**The strain along [0001] under uniaxial stress at which Al4Ga4AsP7 (P3m1) reaches a target minimum direct gap**

We ask at which strain along [0001] under uniaxial stress the minimum direct gap of Al4Ga4AsP7 (P3m1) reaches 2.80 eV, within 0.01 eV. We answer this with PBE0@PBE calculations in GPAW. All structures had been relaxed with PBEsol before these calculations. Calculations are available only at -1, -0.5, 0, +0.5 and +1 %.

The initial setting is 0 %. It yields 2.74 eV.

This value is too low. One run does not show the direction, so we try +0.5 %. It gives 2.77 eV.

A linear estimate places the target near +1.00 %. The closest available setting is +1 %. The run gives 2.79 eV.

This agrees with the target within the tolerance, and the search ends.

A complete list of runs, in order of execution, follows.

```
strain (%),minimum direct gap (eV)
0,2.74
0.5,2.77
1,2.79
```